This search addresses the strain along [010] under uniaxial stress at which MgZn2O3 (Cm) attains a mean nearest-neighbour distance of 1.9952 Å (tolerance 0.0004 Å), using MACE at the MACE-MPA-0 level. The search was confined to the discrete settings -2, -1, 0, +1 and +2 %.

At 0 %, a value of 1.9931 Å is obtained.

Because stretching a crystal usually moves its atoms apart and the current value was too low, +2 % was chosen for the next run, giving 1.9975 Å.

From a straight line through the two most recent results, the target is expected at about +1.0 %. At +1 %, the nearest available setting, 1.9953 Å is obtained.

With this value, the target of 1.9952 Å is reached within the tolerance after three runs, and the search was stopped.